For CoNi2IrSi8 (R-3m), runs with PET-OMAD-S in UPET search for the strain along [0001] under uniaxial stress that brings the volume per atom to 13.47 Å³, within 0.01 Å³. Runs are possible only at -2, -1, 0, +1 and +2 %.

A first calculation at 0 % returns 13.43 Å³. The value so far is too low. Since stretching a crystal usually gives it more volume, the next run moves to +2 %, which gives 13.51 Å³. Following a straight line through the last two runs leads to about +1.0 %. At +1 %, nearest to that, the result is 13.46 Å³. This falls within the tolerance, so the search for 13.47 Å³ ends with three runs.

Run log, in chronological order:

\begin{tabular}{lr}
\hline
strain (\%) & volume per atom (Å³) \\
\hline
0 & 13.43 \\
2 & 13.51 \\
1 & 13.46 \\
\hline
\end{tabular}